Choice of share of Sb replaced by As for a target volume per atom of InSb (I-4m2)

The aim is to find the share of Sb replaced by As at which the volume per atom of InSb (I-4m2) reaches 25.9 Å³, within 0.2 Å³. Calculations with PBE in VASP are used. Only the settings 0, 25, 50, 75 and 100 % are accessible to the calculations.

Starting at 100 %, the result is 23.5 Å³.

With the value of the first run too low at the extreme setting, the search can proceed in one direction only. It continues with 50 %, giving 25.9 Å³. With the target of 25.9 Å³ met within tolerance, no further run is needed. The search took two runs.